Calculations with r2SCAN in the unnamed code are used to find, among 12 films that contain silicon, a crystal whose electron affinity equals 3.695 eV to within 0.060 eV. Only one candidate is calculated at a time.

Earlier calculations provide the band gap of every candidate, as summarised in the table below.

| candidate | crystal structure | film | band gap (eV) |
|---|---|---|---|
| Si3Sn(100) | C2/m | 13.2 Å, H-capped | 1.1 |
| SrCu2SiS4(100) | I-42m | 12.3 Å | 1.8 |
| HfSiO4(010) | Cmmm | 9.8 Å | 1.6 |
| MgSiN2(11-20) | P3m1 | 9.3 Å | 2.2 |
| SiGe(11-20) | P-6m2 | 11.7 Å, H-capped | 1.3 |
| Si7C(010) | Cm | 3.6 Å | 0.8 |
| SiC2(11-20) | P3m1 | 5.9 Å | 0.6 |
| WSiO4(110) | I4_1md | 8.7 Å | 0.7 |
| SiSn(010) | Cm | 6.3 Å, H-capped | 1.5 |
| Cu2SiS3(110) | Cmc2_1 | 10.9 Å | 1.4 |
| Th5Si5Se4O16(110) | – | 13 Å, Se at the surface | 2.0 |
| Ag2SiSe3(010) | Cmc2_1 | 10.8 Å | 1.4 |

Candidates were chosen with reference to earlier results for films that contain silicon, which show that a larger band gap mostly goes with a smaller electron affinity. The first candidate is SiSn(010), for which an electron affinity of 3.359 eV is obtained. Since the value is too low, the search moves to a smaller band gap. For SiGe(11-20), with 1.3 eV, 3.334 eV is obtained. The rule of thumb is not followed by SiGe(11-20), whose result moved away from the target. Factors other than the band gap therefore play a role, and the search is continued. A crystal with a smaller band gap is required because the result lies below the target. Si3Sn(100), with a band gap of 1.1 eV, is calculated next and gives 3.698 eV. This crystal is thus the one sought, and no further candidates were calculated. In total, three runs were made.